Sifting through crystals that contain oxygen in pursuit of a given band gap

Here the search runs over 15 crystals that contain oxygen: the aim is a band gap of 3.50 eV, within 0.10 eV, and each candidate is calculated on its own with mBJ in VASP. The structures used here come from an earlier relaxation with PBEsol, a different method from the one used for the values. The table below gives the mean atomic mass, already known, for each of the candidates.

| candidate | structure | mean atomic mass (u) |
|---|---|---|
| SrHf2PbO6 | P4/mmm | 74.78 |
| Li2BiSbO6 | R3 | 44.06 |
| CsRbAu2O4 | Amm2 | 84.54 |
| ZrHf2SnO8 | P-4m2 | 57.91 |
| CaHfAl2O6 | Imm2 | 36.85 |
| K2CuAuO4 | Amm2 | 50.34 |
| ZrSnO4 | C2 | 45.66 |
| Li2MgGeO4 | C2/m | 21.85 |
| Mg4CdO5 | Immm | 28.96 |
| CsNaI2O8 | R-3m | 44.81 |
| Ca4Ti2SiGeO12 | I4/mmm | 27.44 |
| RbNaH2O2 | Pm | 23.75 |
| Zr2HfPb3O9 | Cmmm | 75.10 |
| Li2MgPbAsPO8 | P3 | 34.23 |
| HfZn4SiO8 | I-4 | 42.58 |

For crystals that contain oxygen, past results indicate that the mean atomic mass and the band gap tend to move in opposite directions. A higher mean atomic mass therefore points to a smaller band gap, which informs the next choice.

First up is CsNaI2O8: its band gap comes out at 4.97 eV. Too high, so we turn to a higher mean atomic mass, choosing ZrHf2SnO8 (57.91 u), which gives 4.21 eV. From the last two results, the linear estimate is a mean atomic mass of about 70.15 u. SrHf2PbO6 comes nearest among those not yet tried, with 74.78 u, and gives 4.27 eV. Contrary to the rule of thumb, SrHf2PbO6 takes us further from the target, a reminder that the mean atomic mass is not the whole story. We carry on. Since the value is above the target, a crystal with a higher mean atomic mass comes next. CsRbAu2O4, whose mean atomic mass is 84.54 u, yields 2.76 eV. Joining the last two results with a straight line gives a mean atomic mass of about 79.76 u for the target, and among the remaining crystals Zr2HfPb3O9 (75.10 u) lies nearest. Its result is 3.56 eV. This is the crystal being sought, so the search ends here.